The question was at which biaxial strain in the (001) plane the band gap of BaSrTi2O6 (Amm2) reaches 1.77 eV, within 0.01 eV. I answered it with PBE calculations in VASP 6.6.1. Runs are possible at -3, -1.5, 0, +1.5 and +3 % and at no setting in between.

Starting at 0 %, the calculation gave 1.82 eV. Too high, but with only one run I couldn't tell which way to move. A second run at +3 % gave 1.72 eV. From a linear estimate through the last two runs, the target should be at about +1.5 %. At +1.5 %, the nearest available setting, the result was 1.77 eV. With that, the target of 1.77 eV is met within the tolerance, and the search is done.

The table that follows lists the same runs again, in the order in which they were made.

```
strain (%)  band gap (eV)
0                    1.82
3                    1.72
1.5                  1.77
```